**Which biaxial strain in the (010) plane yields the wanted mean nearest-neighbour distance in Fe3CoB4 (Pm)**

The goal is the biaxial strain in the (010) plane at which Fe3CoB4 (Pm) has a mean nearest-neighbour distance of 1.9476 Å, to within 0.0005 Å. Each run uses MACE-MPA-0 in MACE 0.3.16. Only -3.6, -2.4, -1.2 and 0 % are open to calculation.

We start at -1.2 % and get 1.9542 Å. The result is too high, and stretching a crystal usually moves its atoms apart. So -2.4 % is the next setting. It yields 1.9504 Å. A straight line through the last two results points to -3.3 %. The nearest setting we can use is -3.6 %. It gives 1.9476 Å. This is within the tolerance. The search ends.